## Which of the crystals of four elements reaches the wanted formation energy

The aim here is to find which of 8 crystals of four elements has a formation energy of -2.8243 eV/atom within 0.1000 eV/atom, calculating the formation energy with PBEsol in GPAW 26.7.0 for one candidate at a time. Known from earlier work, the mean nearest-neighbour distance of each candidate appears in the table below.

```
candidate   structure  mean nearest-neighbour distance (Å)
ZrHfSi2O8       I-4m2                               1.7199
Sr3TiMoO8         R3m                               1.9283
Mg3Zn5SeS7       P3m1                               2.3553
Fe2CoMo3B3       Amm2                               2.2107
Cd2SiGeP4         I-4                               2.3377
La2Cu2SnPb      P-6m2                               2.8683
BaHf2PbO6        Pmm2                               2.1855
BaLaBiI8           C2                               3.2586
```

Earlier results for crystals of four elements show that those with a larger mean nearest-neighbour distance mostly have a higher formation energy, and this guided the choice of candidates.

1. Starting with Fe2CoMo3B3, the calculation yields -0.4335 eV/atom.
2. To bring the value down, the search moves to a smaller mean nearest-neighbour distance and takes ZrHfSi2O8 (1.7199 Å), which gives -3.2040 eV/atom.
3. Drawing a straight line through the last two points gives a mean nearest-neighbour distance of roughly 1.7872 Å for the target, and the nearest remaining candidate, Sr3TiMoO8 (1.9283 Å), yields -2.8146 eV/atom.

This crystal meets the target within the tolerance and ends the search.